We are given 8 crystals that contain lead. We look for one whose formation energy equals -1.595 eV/atom to within 0.100 eV/atom. Each candidate is calculated separately with vdW-DF-cx in SIESTA. The table lists the volume per atom of each candidate. These values come from earlier calculations.

```json
[
  {"candidate": "SrZr2PbO6", "structure": "P4/mmm", "volume per atom (Å³)": 14.29},
  {"candidate": "Al4SiPb", "structure": "R3m", "volume per atom (Å³)": 21.16},
  {"candidate": "SiPbAs2", "structure": "I-42d", "volume per atom (Å³)": 25.04},
  {"candidate": "ZrTiPb2O6", "structure": "I4mm", "volume per atom (Å³)": 13.34},
  {"candidate": "HfPbN2", "structure": "P4/nmm", "volume per atom (Å³)": 16.10},
  {"candidate": "SnPbO3", "structure": "P4/mbm", "volume per atom (Å³)": 13.91},
  {"candidate": "MgPbO2", "structure": "P4/nmm", "volume per atom (Å³)": 18.06},
  {"candidate": "GePbSeS", "structure": "R3m", "volume per atom (Å³)": 24.54}
]
```

Earlier results for crystals that contain lead show a trend. Those with a larger volume per atom mostly have a higher formation energy. We use this to guide the choice.

The first candidate is Al4SiPb. Its formation energy comes out as 0.265 eV/atom. That value is too high. A smaller volume per atom should help, so we try SnPbO3 (13.91 Å³). The result is -1.574 eV/atom. This lies within the tolerance. The search therefore stops at this crystal.